Search over number of layers for a target band gap in MgBr2 (CdI2 type)

This entry records the search for the number of layers at which the band gap of MgBr2 (CdI2 type) reaches 4.316 eV, within 0.020 eV. Each run is an LDA calculation performed in FLEUR. Relaxation of the crystal structures had been carried out beforehand with PBE+D3(BJ). Calculations are available only at the following settings: 1, 2, 3 and 4 layers.

The initial setting is 1 layer, and the corresponding result is 4.615 eV.

At the extreme setting used first, the value was too high. This leaves only the settings on one side to be tried. The run at 3 layers gives 4.316 eV.

This is close enough to the target of 4.316 eV to satisfy the tolerance. The search therefore ends, having required two runs.